In this example we want to find the share of Cd replaced by Zn at which the volume per atom of CdCN2 (R-3m) comes to 13.70 Å³, within 0.10 Å³. We answer this with calculations using PET-OMat-S in UPET. Only 0, 33.3, 66.7 and 100 % are available as settings for the runs, and any answer must be chosen from among them.

A first run at 100 % gives us 11.03 Å³.

Since the first run sat at the edge of the available settings and its value was too low, all remaining candidates lie on one side. Of these, 33.3 % comes next, and it gives 12.78 Å³.

The last step went in the right direction but not far enough, so we continue further to 0 %. This gives 13.72 Å³.

The result lies within the tolerance, which means the search is finished. Reaching 13.70 Å³ took three runs.

For reference, here are all of these runs again, in the order they were made.

```
share replaced (%),volume per atom (Å³)
100,11.03
33.3,12.78
0,13.72
```